Locating the biaxial strain in the (0001) plane at which MoN (P6_3mc) attains a prescribed volume per atom

Calculations with PBEsol in Quantum ESPRESSO are used to determine the biaxial strain in the (0001) plane at which MoN (P6_3mc) attains a volume per atom of 9.61 Å³, to within 0.02 Å³. Only the settings -1.5, -0.75, 0, +0.75 and +1.5 % are open to calculation, which means that the value in question has to be located within this fixed set.

A first calculation at 0 % yields 9.81 Å³. It is known that stretching a crystal usually gives it more volume. With the current value too high, this fixes the side on which the search must continue, and the run with -0.75 % returned 9.71 Å³. Drawing a straight line through the last two points, one expects the target near -1.50 %. The run at -1.5 %, the nearest setting to this, yields 9.60 Å³. The result falls within the tolerance of the target, and the search is complete after three runs.